The workflow varies the isotropic strain for ZnF2 (rutile). It stops when the calculated volume per atom is within 0.04 Å³ of 11.27 Å³. All runs use PBEsol in the unnamed code. Runs are possible only at the following settings: -3, -2.4, -1.8, -1.2, -0.6 and 0 %.

Run one uses 0 %. It yields 11.60 Å³. The value so far is too high. Since a stretched lattice has more volume per atom, the next setting is taken from the side this points to. That setting is -1.2 %. It gives 11.19 Å³.

Since the target lies between the values at -1.2 % and 0 %, the search narrows to that range. The next setting is -0.6 %. It gives 11.40 Å³. The target of 11.27 Å³ lies between the results for -1.2 % and -0.6 %. These two settings are neighbours in the available range. Neither result is within the tolerance. The closest is -1.2 %, with 11.19 Å³. A straight line between the two results reaches the target at about -0.97 %.